In this example, the question is which of 11 crystals of space group P-4m2 has a maximum zone-centre phonon frequency without LO shift of 505.52 cm⁻¹, within 20.00 cm⁻¹. We calculate the maximum zone-centre phonon frequency without LO shift for one candidate at a time, using MACE-MPA-0 in MACE.

The following table shows the mean atomic mass of each candidate, known in advance.

| candidate | mean atomic mass (u) |
|---|---|
| Al2PN | 24.74 |
| GeSn2C | 80.52 |
| La2CuAgSb4 | 117.03 |
| TaSiC2 | 58.26 |
| ZrSnS4 | 56.36 |
| RbCaScN2 | 39.70 |
| In4SbAsP2 | 89.74 |
| HfNbGe2O8 | 45.39 |
| Nb3Ga2Fe3C2 | 60.97 |
| GaInP2 | 61.62 |
| GaBP2 | 35.62 |

Here a trend helps: among crystals of space group P-4m2, a higher mean atomic mass mostly goes with a lower maximum zone-centre phonon frequency without LO shift, according to earlier results. This guides which candidate to try next. We begin with GaInP2. Its calculated maximum zone-centre phonon frequency without LO shift is 326.50 cm⁻¹. Because the result is too low, we choose GaBP2, whose mean atomic mass of 35.62 u is lower. Its result is 492.51 cm⁻¹. That value is close enough to the target of 505.52 cm⁻¹, and this crystal is the one the search was after. It took two runs.